Aim: find among 12 crystals that contain zinc one whose Grüneisen parameter is 1.83, within 0.05. Candidates are run one by one with PBEsol in VASP.

Earlier calculations give the following values of Debye temperature for the candidates.

```
candidate          elastic Debye temperature (K)
ZnGa2Te4 (I-4)                             207.1
SrZnPF (P4/nmm)                            358.6
MgZnTe2 (R3m)                              198.2
Zn2CdO3 (I-4m2)                            308.2
Zn3BeTe4 (P-43m)                           245.7
Zn2BeS3 (P3m1)                             420.0
MgZnBeTe3 (P3m1)                           225.4
ZnBe3Te4 (P-43m)                           295.8
ZnCdSe2 (P-4m2)                            220.6
MgZnO2 (P4/mmm)                            666.6
Ba2ZnMoO6 (Fm-3m)                          432.8
Zn2TeSe (P-4m2)                            241.4
```

Previous results suggest that, for crystals that contain zinc, the Grüneisen parameter is mostly larger where the Debye temperature is higher. Candidates are picked with this in mind. Starting with Zn2CdO3: 0.44. That is too low, so a crystal with a higher Debye temperature is next: MgZnO2, whose Debye temperature is 666.6 K. It gives 1.80. That matches the target of 1.83. Search closed after two runs.